Search over biaxial strain in the (001) plane for a target band gap of Bi2SeO5 (Aem2)

The task is to find the biaxial strain in the (001) plane at which Bi2SeO5 (Aem2) has a band gap of 2.81 eV, within 0.01 eV. The calculations use PBE+D3(BJ) in the unnamed plane-wave code. Results can be obtained at -0.8, 0, +0.8 and +1.6 % only.

The search starts at 0 %. The result is 2.85 eV. This is above the target. To learn which way to go, a second run is made at +0.8 %. It gives 2.88 eV. A linear estimate from the last two runs puts the target at about −1.07 %. The closest setting on offer is −0.8 %. It gives 2.81 eV. This matches the target of 2.81 eV within the tolerance. The search stops here.